Matching a wanted elastic constant C44 within a set of crystals that contain nitrogen

Using CP2K 2026.2 with rev-vdW-DF2, we calculate the elastic constant C44 of 12 crystals that contain nitrogen one at a time, until one reaches 119.15 GPa within 6.00 GPa. Earlier calculations provide the formation energy of every candidate, which we collect here.

```json
[
  {"candidate": "ScN", "structure": "rock salt", "formation energy (eV/atom)": -2.2171},
  {"candidate": "ScNbN2Cl2", "structure": "P-6m2", "formation energy (eV/atom)": -1.1464},
  {"candidate": "ScInN2", "structure": "P3m1", "formation energy (eV/atom)": -0.9000},
  {"candidate": "ZrN", "structure": "rock salt", "formation energy (eV/atom)": -1.9621},
  {"candidate": "ScGaN2", "structure": "R-3m", "formation energy (eV/atom)": -1.1500},
  {"candidate": "WN", "structure": "wurtzite", "formation energy (eV/atom)": -0.3215},
  {"candidate": "YAl2InN4", "structure": "P-42m", "formation energy (eV/atom)": -1.0529},
  {"candidate": "ScInN2", "structure": "R-3m", "formation energy (eV/atom)": -0.9912},
  {"candidate": "InBSbN", "structure": "P3m1", "formation energy (eV/atom)": 0.1417},
  {"candidate": "LiCSN", "structure": "R3m", "formation energy (eV/atom)": -0.4184},
  {"candidate": "TiNbN2", "structure": "P4/mmm", "formation energy (eV/atom)": -1.5823},
  {"candidate": "ZrNbCN", "structure": "P4/mmm", "formation energy (eV/atom)": -1.1578}
]
```

Earlier results for crystals that contain nitrogen show that those with a higher formation energy mostly have a lower elastic constant C44. We use this to guide the choice of candidates. The calculation for ScInN2 (P3m1) comes first and gives 46.03 GPa. Since the value is too low, the next candidate should have a lower formation energy. We take ZrN, with -1.9621 eV/atom, which gives 120.35 GPa. Since this falls within the tolerance, this crystal is the answer, found after two runs.